### Which biaxial strain in the (001) plane brings NiPtSiGe (Pm) to the wanted mean nearest-neighbour distance?

At which biaxial strain in the (001) plane does the mean nearest-neighbour distance of NiPtSiGe (Pm) come to 2.394 Å, within 0.001 Å? We run PBE calculations in SIESTA to find out. At present the workflow accepts just the settings -2.4, -1.2, 0, +1.2 and +2.4 %.

The first result is 2.385 Å, at −2.4 %. The last run leaves the value too low. It is known that stretching a crystal usually moves its atoms apart. Accordingly, the next run takes 0 %, giving 2.394 Å. This lies within the tolerance, and the search closes after two runs.